We want the density of TaNbMo2As4 (Pm) to come to 9.365 g/cm³, give or take 0.020 g/cm³, and we look for the biaxial strain in the (001) plane that does this. Each run is a PBE calculation in VASP. Our choice is restricted to -3.6, -2.4, -1.2 and 0 %, because these are the only settings at which a run can be done.

The starting run at 0 % comes out at 9.209 g/cm³. At this point the value is too low. Recall that stretching a crystal usually lowers its density. Following this, we move to -1.2 %, which gives 9.323 g/cm³.

The last step went the right way but not far enough, so we go further, to -3.6 %. This gives 9.562 g/cm³. The runs at -3.6 % and -1.2 % enclose the target. The next one, at -2.4 %, gives 9.441 g/cm³. The settings -2.4 % and -1.2 % are neighbours, and 9.365 g/cm³ lies between their results. Since neither is close enough, we report -1.2 % as the nearest, with 9.323 g/cm³. A straight line between the two results would give 9.365 g/cm³ at about -1.6 %.